To find the biaxial strain in the (0001) plane that brings the density of MoSeS (P-6m2) to 6.21 g/cm³, within a tolerance of 0.01 g/cm³, a sequence of PBE+D3(BJ) calculations was run with VASP. Because runs can be performed only at -0.8, 0, +0.8 and +1.6 %, the discussion that follows is confined to these settings.

A calculation at -0.8 % provides the starting value of 6.29 g/cm³.

The result so far was too high, and since stretching a crystal usually lowers its density, the next run used 0 %, which gave 6.21 g/cm³. As this result falls within the tolerance around the target of 6.21 g/cm³, the search stopped at this point.